The question is which of 16 crystals of three elements has a linear thermal expansion coefficient at 300 K of 25.05 ×10⁻⁶/K, within 0.80 ×10⁻⁶/K. The linear thermal expansion coefficient at 300 K is calculated with PET-OMAD-S in UPET, one candidate at a time.

Earlier calculations give the Debye temperature of each candidate, listed in the table below.

| candidate | elastic Debye temperature (K) |
|---|---|
| LuCuS2 (P3m1) | 217.0 |
| NiW2B2 (Immm) | 553.1 |
| YHf2B6 (R-3m) | 689.5 |
| Sr2IN (R-3m) | 254.9 |
| LiBiSe2 (R-3m) | 211.1 |
| Ca2AgPd2 (Immm) | 240.1 |
| Zr2TiC3 (I4/mmm) | 715.6 |
| Na5Li3Te4 (P-43m) | 188.1 |
| CuInS2 (I-42d) | 262.2 |
| Ga3SbAs2 (I-4m2) | 284.4 |
| ZrTi2C3 (I4/mmm) | 783.1 |
| Ti2VC3 (I4/mmm) | 856.5 |
| Cu3PSe4 (P-43m) | 274.7 |
| SrAgP (P6_3/mmc) | 309.8 |
| Mo3P2C (R32) | 587.6 |
| TiTaN2 (P-3m1) | 606.4 |

The choice is guided by earlier results for crystals of three elements: in these, a higher Debye temperature mostly comes with a smaller linear thermal expansion coefficient at 300 K.

Calculation starts with SrAgP, whose linear thermal expansion coefficient at 300 K comes out at 18.40 ×10⁻⁶/K. The value is too low, which points to a lower Debye temperature. The next candidate, Na5Li3Te4 at 188.1 K, gives 28.23 ×10⁻⁶/K. A linear estimate from the last two results places the target near a Debye temperature of 227.5 K. The closest remaining candidate is LuCuS2 (217.0 K), which yields 7.60 ×10⁻⁶/K. This is too low, so a crystal with a lower Debye temperature is next: LiBiSe2, with 211.1 K. It gives 24.63 ×10⁻⁶/K. With this result the crystal sought is found, and no further candidates are examined.